The search covers 10 crystals of two elements. Target: a Debye temperature of 524.28 K, within 10.00 K. Each candidate is calculated in turn, with PBEsol in the unnamed code. Earlier calculations supply the volume per atom for each candidate. The table below gives them.

| candidate | structure | volume per atom (Å³) |
|---|---|---|
| VN | WC type | 8.338 |
| TaCo5 | C2/m | 11.317 |
| V7Ni | I4/mmm | 12.556 |
| Ti2In | P6_3/mmc | 17.892 |
| CdS | wurtzite | 24.706 |
| Rh7Sn | Fm-3m | 14.143 |
| AlIr | CsCl type | 13.353 |
| ZnPt3 | Cu3Au type | 14.550 |
| NbTe2 | CdI2 type | 25.506 |
| ZrAl3 | Cu3Au type | 16.864 |

For crystals of two elements, volume per atom and Debye temperature tend to move in opposite directions. Earlier results show a larger volume per atom mostly paired with a lower Debye temperature. This steers the choice.

The opening candidate, NbTe2, yields 217.94 K. That is too low. The next candidate has a smaller volume per atom: Ti2In, at 17.892 Å³. It gives 364.60 K. Linear estimate for the volume per atom: about 9.602 Å³. Nearest remaining candidate: VN, at 8.338 Å³. Result: 1068.20 K. A straight line through the last two results puts the target at a volume per atom of about 15.724 Å³. Of the remaining candidates, ZrAl3 comes nearest, at 16.864 Å³. It gives 527.67 K. This is the crystal sought. The search ends after four runs.